The question was which of 10 crystals that contain zirconium had a band gap of 4.18 eV, within 0.20 eV. We calculated the band gap one candidate at a time, with r2SCAN in the unnamed code. The crystal structures had been relaxed with PBE before these calculations.

The table below lists the known mean atomic mass of each candidate.

```
candidate	mean atomic mass (u)
ZrSnS4 (Imma)	56.4
ZrHfSi2 (Pmc2_1)	81.5
Zr3Ge3N8 (R3)	43.1
ZrCo6Ge6 (P6/mmm)	67.7
Ba3Zr2SnO9 (Cmmm)	57.1
ZrHfSi2O8 (C222)	37.8
Zr3Ta3Sb2 (Pmm2)	132.5
Zr2HfTa3N6 (Pmm2)	82.3
Mg2ZrHfS6 (R3)	51.1
ZrHf6TiC2N6 (Pm)	82.4
```

Among crystals that contain zirconium, a higher mean atomic mass had mostly gone with a smaller band gap in earlier results. We used this to choose.

First came Zr2HfTa3N6. Its band gap was 0.00 eV. This was too low. We picked ZrHfSi2O8, with a lower mean atomic mass of 37.8 u. The result was 4.11 eV. That was within the tolerance, so this crystal was the one sought. No more crystals were tried.